At what biaxial strain in the (010) plane does the volume per atom of Na2In2S3 (C2/m) reach 25.967 Å³, within 0.060 Å³? To be settled by PBE calculations in VASP. We are restricted to -0.8, 0, +0.8 and +1.6 %. Any other setting cannot be run.

Starting at 0 % gives 25.496 Å³.

+0.8 % next, because the value is too low and stretching a crystal usually gives it more volume. Result: 25.798 Å³.

A straight line through the last two runs reaches the target at about +1.25 %. Nearest available setting is +1.6 %, which gives 26.108 Å³.

Result: no setting found. +0.8 % and +1.6 % bracket the target of 25.967 Å³ but both miss it by more than the tolerance, and no setting lies between them. Best is +1.6 % (26.108 Å³). Linear estimate for the target: about +1.24 %.